Below, 11 films with (111) faces are examined one at a time until one has a maximum atomic spin moment within 0.06 μB of 2.71 μB. Each maximum atomic spin moment is calculated with LDA (VWN) in FLEUR MaX-R8.1. The atomic positions and cell shapes were taken from a prior relaxation with PBE.

Earlier calculations provide the density of states near the Fermi level for all candidates. They are collected here.

```
candidate	crystal structure	film	DOS within 0.2 eV of the Fermi level (states/eV per atom)
Co5Pt2(111)	–	14 Å, Pt at the surface	1.09
FeNi3(111)	–	10 Å, Ni at the surface	0.93
Ni(111)	fcc	12.2 Å	1.88
CoPd3(111)	Cu3Au type	4.5 Å	1.64
Co5Rh2(111)	–	14 Å, Rh at the surface	1.35
MnPt3(111)	Cu3Au type	11.3 Å	0.99
Fe5Ni9Pd6(111)	–	10 Å, Pd at the surface	0.85
Fe(111)	bcc	12.2 Å	1.24
FePd3(111)	Cu3Au type	11.2 Å	1.03
Fe5Ni9Pt6(111)	–	10 Å, Pt at the surface	0.86
Co5Ni2(111)	–	14 Å, Ni at the surface	1.29
```

Earlier results for films with (111) faces show that those with a higher density of states near the Fermi level mostly have a smaller maximum atomic spin moment. This guides the choice of the next candidate.

1. The first candidate is MnPt3(111), whose maximum atomic spin moment comes out at 3.93 μB.
2. Since the result exceeds the target, the next choice is Co5Rh2(111), whose density of states near the Fermi level of 1.35 states/eV per atom is higher. It yields 1.79 μB.
3. A linear estimate from the last two results points to a density of states near the Fermi level of about 1.20 states/eV per atom. The closest candidate left is Fe(111), at 1.24 states/eV per atom. It gives 2.74 μB.

This is the crystal we were looking for, and the search ends here.